Finding the pressure at which LiScAg2Cl6 (Fm-3m) has the required effective hole mass

The aim is to find the pressure at which the effective hole mass of LiScAg2Cl6 (Fm-3m) comes to 1.193 mₑ, within 0.010 mₑ, using r2SCAN calculations in GPAW. Calculations can be carried out only at the following settings: 0, 1.5, 3, 4.5 and 6 GPa.

The first run, at 3 GPa, gives 1.240 mₑ.

To find the direction, a second run is made at 1.5 GPa, because the first value is too high. The result is 1.309 mₑ.

From a linear estimate through the last two runs, the target lies near 4.0 GPa. The run at 4.5 GPa, the closest available, gives 1.188 mₑ.

Here the result falls within the tolerance, which concludes the search.